Finding the pressure at which SrZrO3 (P4mm) reaches a target lattice parameter c

In this section I look for the pressure that brings the lattice parameter c of SrZrO3 (P4mm) to 4.188 Å, within 0.005 Å, with calculations done in VASP at the PBE level. Only the settings 0, 3, 6 and 9 GPa were available for the runs.

I started with a run at 0 GPa, which gives 4.227 Å.

It is known that pressure usually shortens the lattice parameters. As the current value was too high, this pointed towards 3 GPa, and that run returned 4.187 Å.

This value is sufficiently close to the target, and so no further runs were needed.